For Li2ZrO3 (C2/c), the biaxial strain in the (001) plane is sought that yields an in-plane stress of -3.303 GPa, with a tolerance of 0.600 GPa. Answers are obtained from PBE calculations carried out with VASP 6.6.1. Calculations could be carried out only at -3, -1.5, +1.5 and +3 %.

The search starts at +1.5 % and returns 2.905 GPa. The value obtained so far is too high. Since more stretching needs more tensile stress, the next run used -3 %, which gave -7.182 GPa. A straight line through the last two runs reaches the target at approximately -1.3 %. The nearest available setting, -1.5 %, gives -3.360 GPa. This falls within the tolerance, and the search is accordingly concluded.